One of 15 crystals of three elements is to be identified whose elastic constant C33 comes to 256 GPa, within 10 GPa. The candidates are calculated in turn with MACE-MPA-0 in MACE 0.3.16.

The following table lists the candidates together with their mean nearest-neighbour distance, taken from earlier calculations.

| candidate | structure | mean nearest-neighbour distance (Å) |
|---|---|---|
| MnCo5Pd2 | I4/mmm | 2.60 |
| LiAlO2 | P4_12_12 | 1.83 |
| Ni5CuSe6 | R-3 | 2.50 |
| Sn6SeS5 | P-3m1 | 2.94 |
| Rb5AuSb2 | R-3m | 3.34 |
| InTlBi2 | P4/mmm | 3.32 |
| Pd2SiGe | Pmm2 | 2.53 |
| Hf3Nb2C5 | R-3m | 2.29 |
| Ti2Co7Mo4 | R3m | 2.47 |
| AlBiSe3 | R3c | 2.65 |
| ZrCo2Pt2 | I4/mmm | 2.59 |
| CoMoGe | P-62m | 2.43 |
| Mg3SeO6 | R-3 | 1.90 |
| CsIBr2 | R-3m | 3.00 |
| TiCo4W | P-6m2 | 2.46 |

Within crystals of three elements, those with a larger mean nearest-neighbour distance have in earlier results mostly shown a lower elastic constant C33. The next candidate is chosen with this in mind.

For Hf3Nb2C5, the first candidate, the calculation gives 534 GPa. This is too high, so a crystal with a larger mean nearest-neighbour distance is taken next: CsIBr2, with a mean nearest-neighbour distance of 3.00 Å. It gives 27 GPa. Joining the two most recent results by a straight line indicates a mean nearest-neighbour distance of about 2.68 Å. Among those left, AlBiSe3 (2.65 Å) lies nearest and gives 59 GPa. Being below the target, the result points to a crystal with a smaller mean nearest-neighbour distance. For CoMoGe, with 2.43 Å, the calculation gives 282 GPa. By a linear estimate, the target corresponds to a mean nearest-neighbour distance of about 2.46 Å. The candidate nearest to this, TiCo4W at 2.46 Å, yields 289 GPa. The rule of thumb fails for TiCo4W, whose result moved away from the target. Factors other than the mean nearest-neighbour distance evidently contribute, and further candidates are examined. Since the value is too high, the search moves to a larger mean nearest-neighbour distance and takes Pd2SiGe (2.53 Å), which yields 259 GPa. This crystal is therefore the one sought, and the search ends.